**The share of Ta replaced by Pt at which TaS2 (single layer) attains a chosen film height**

Here the question is at which share of Ta replaced by Pt the film height of TaS2 (single layer) comes to 2.92 Å (within 0.03 Å). Calculations with PBE in the unnamed code provide the answer. Runs are available at 0, 25, 50, 75 and 100 % and at no other settings.

Beginning at 100 %, we find 2.46 Å. Because the first run was already at a limit of the range and came out too low, the remaining choices all fall on one side. 75 % was next in line and produced 2.65 Å. Following a straight line through the two most recent runs, we expect the target around 39 %. At 50 %, the nearest available setting, we obtain 2.83 Å. We are closer now but not there yet, so we went on to 25 % and found 2.99 Å. The search ends without a match. Settings 25 % and 50 % are neighbours, and their results bracket the target of 2.92 Å without either falling within the tolerance. The closest is 25 %, with 2.99 Å. Interpolating linearly between them puts the target at roughly 36 %.